## Picking a crystal by its electronic permittivity from crystals of three elements

Task: among 11 crystals of three elements, find one with an electronic permittivity of 4.11 ± 0.20. Each candidate is calculated separately with r2SCAN in the unnamed code.

For every candidate, the band gap is already available from previous calculations and is listed below.

```json
[
  {"candidate": "BaSr3O8", "structure": "Immm", "band gap (eV)": 3.27},
  {"candidate": "LaNbS4", "structure": "I4_1/a", "band gap (eV)": 1.58},
  {"candidate": "ZrTi3O8", "structure": "P2/m", "band gap (eV)": 2.36},
  {"candidate": "LaH2F", "structure": "P6/mmm", "band gap (eV)": 2.80},
  {"candidate": "Ca2MgSe3", "structure": "Cc", "band gap (eV)": 3.50},
  {"candidate": "Zn7CdS8", "structure": "P3m1", "band gap (eV)": 2.16},
  {"candidate": "HfSi3O8", "structure": "C222", "band gap (eV)": 5.38},
  {"candidate": "Cs2PtF6", "structure": "Fm-3m", "band gap (eV)": 3.35},
  {"candidate": "LuYO3", "structure": "C2/m", "band gap (eV)": 4.73},
  {"candidate": "Sc4InN5", "structure": "I4/m", "band gap (eV)": 1.32},
  {"candidate": "ZnSiN2", "structure": "P2_1/c", "band gap (eV)": 3.63}
]
```

Earlier results for crystals of three elements show that those with a larger band gap mostly have a lower electronic permittivity. This guides the choice of candidates.

1. The first candidate is LaNbS4, with an electronic permittivity of 7.61.
2. Above the target. Next is ZnSiN2, whose band gap is larger at 3.63 eV, with a result of 4.61.
3. The value exceeds the target, so the next candidate has a larger band gap. LuYO3, at 4.73 eV, gives 4.17.

The crystal fits the target 4.11. The search is finished.